At which pressure does the density of TiMoSnC (Pmm2) come to 6.95 g/cm³, within 0.02 g/cm³? This is answered with calculations in CP2K 2026.2, using LDA. We can run calculations at the following settings only: 0, 1.5, 3 and 6 GPa.

The search starts at 0 GPa. The result is 6.75 g/cm³.

The current value is too low. From physics, pressure raises the density. The search therefore moves to 3 GPa. This run gives 6.94 g/cm³. This is within the tolerance of the target. The search stops here.